The task is to find, among 13 crystals of space group Cm that contain phosphorus, one with a shear modulus of 98.88 GPa (within 3.00 GPa). Candidates are calculated one by one using PET-MAD-S 1.6 in UPET 0.3.1.

We have the formation energy for all candidates from earlier calculations. They are listed here.

```
candidate     formation energy (eV/atom)
Ta3Nb3AsP5                         -1.00
Ga6Sb3As2P                         -0.31
Al3Ga3P2N4                         -0.79
Ag10P2S8ICl3                       -0.39
Al6Sb3As2P                         -0.40
Ga3In2P5                           -0.44
In3BAs2P2                          -0.13
Al2GaIn2P5                         -0.54
Ga5AsP2N2                          -0.37
Al5In2SbAsP5                       -0.53
AlIn5SbAs3P2                       -0.36
TaNb3AsP3                          -1.00
In6Sb3As2P                         -0.28
```

In earlier results for crystals of space group Cm that contain phosphorus, the shear modulus was mostly lower where the formation energy was higher. This helps decide which candidate to try.

Candidate one is Al2GaIn2P5, which gives 39.67 GPa. That is below the target. A crystal with a lower formation energy should help, so Ta3Nb3AsP5 (-1.00 eV/atom) is next, giving 99.34 GPa. This is the crystal we were looking for, so the search stops here.